## The strain normal to the plane of Mg4TeSe3 (Cm) as a function of biaxial strain in the (001) plane

The question here: at what biaxial strain in the (001) plane does the strain normal to the plane of Mg4TeSe3 (Cm) reach -3.28 %, within 0.30 %? We answer it with PET-MAD-S 1.6 calculations in UPET. Only the settings -3, -1.5, +1.5 and +3 % can actually be computed here.

The first run, at -3 %, gives 3.08 %. The current value is too high. From physics, a crystal that is stretched in a plane usually gets thinner across it, so the search moves on to +1.5 %. The result is -1.63 %. From a linear estimate, the target should lie near +3.1 %. The closest setting available is +3 %, giving -3.24 %. That is within the tolerance, so the search ends here after three runs.

Putting it all together, the runs appear below in the sequence they were carried out.

```
strain (%),normal strain (%)
-3,3.08
1.5,-1.63
3,-3.24
```